Which of these 9 crystals that contain magnesium has an effective electron mass of 0.33 mₑ, within 0.01 mₑ? I answered this with PBEsol calculations in VASP 6.6.1, one candidate after another.

From earlier calculations I already have the band gap for every candidate, listed below.

```json
[
  {"candidate": "K3NaMg4Sb4 (I4mm)", "band gap (eV)": 1.170},
  {"candidate": "Mg3Cd3Se2S4 (Cm)", "band gap (eV)": 0.509},
  {"candidate": "Mg8TeSe4S3 (R-3m)", "band gap (eV)": 1.342},
  {"candidate": "Mg5Cd3S8 (P-4)", "band gap (eV)": 2.363},
  {"candidate": "MgZnFeH6 (F-43m)", "band gap (eV)": 1.921},
  {"candidate": "Mg3ZnGe2O8 (R-3m)", "band gap (eV)": 2.340},
  {"candidate": "MgCdSe2 (R-3m)", "band gap (eV)": 0.549},
  {"candidate": "CaMgGe4O10 (P1)", "band gap (eV)": 2.585},
  {"candidate": "MgCdHgTe3 (P3m1)", "band gap (eV)": 0.293}
]
```

I rely on a trend seen in earlier results for crystals that contain magnesium: those with a larger band gap mostly have a larger effective electron mass. The first candidate is Mg3ZnGe2O8, and its effective electron mass comes out as 0.29 mₑ. Too low, so I move to a larger band gap and pick CaMgGe4O10 (2.585 eV). The result is 0.33 mₑ. This crystal meets the target within the tolerance, and I stopped after two runs.